Runs with MACE-MPA-0 in MACE 0.3.16 are used to pin down the strain along [100] under uniaxial stress at which the uniaxial stress of CrFeB8 (P2/m) equals −7.5 GPa, to within 1.0 GPa. We can run at -3, -1.5, +1.5 and +3 % and at no other settings.

A first calculation at −3 % comes out at −14.1 GPa. +1.5 % was chosen next because more stretching needs more tensile stress and the last value was too low. It comes out at 6.6 GPa. By a linear estimate the target sits at about −1.6 %, so the next run is at the nearest available setting, −1.5 %. Result: −7.0 GPa. That is within the tolerance of the target, so the search stops here after three runs.

The runs above are tabulated here in the sequence they were done.

| strain (%) | uniaxial stress (GPa) |
|---|---|
| −3 | −14.1 |
| 1.5 | 6.6 |
| −1.5 | −7.0 |